Calculations with PBE in Quantum ESPRESSO 7.5 are used to find the share of B replaced by Zn at which BN (zinc blende) has a lattice parameter a of 3.685 Å, within 0.006 Å. Only the settings 0, 3.7, 6.25 and 12.5 % are available for runs.

At 0 %, a value of 3.624 Å is obtained in the first run. 3.7 % was chosen next and gave 3.662 Å. It was selected because the first run, made at an extreme setting, gave a value that was too low, which leaves only the settings on one side.

A linear estimate from the last two runs places the target at about 5.9 %. The run is made at 6.25 %, the nearest available setting, and gives 3.686 Å. With this, 3.685 Å is reached within the tolerance, and no further setting is tried.